# Young's modulus of Mg2Ge (antifluorite) as a function of share of Ge replaced by Sn

Target: a Young's modulus of 61.55 GPa for Mg2Ge (antifluorite), within 1.00 GPa. Setting varied: share of Ge replaced by Sn. Method: PET-OMAD-S in UPET. For this question, the choice is limited to 0, 25, 50, 75 and 100 %, since those are the only settings at which runs are possible.

Starting at 0 %, we obtain 85.25 GPa. Starting from an extreme setting, the first result was too high. Settings on that side are exhausted by definition, so we move inward to 50 %. The result there is 69.99 GPa.

Fitting a straight line to the last two runs gives about 78 %. The nearest available setting, 75 %, yields 62.23 GPa. This is acceptably close to the target of 61.55 GPa, so the search is complete.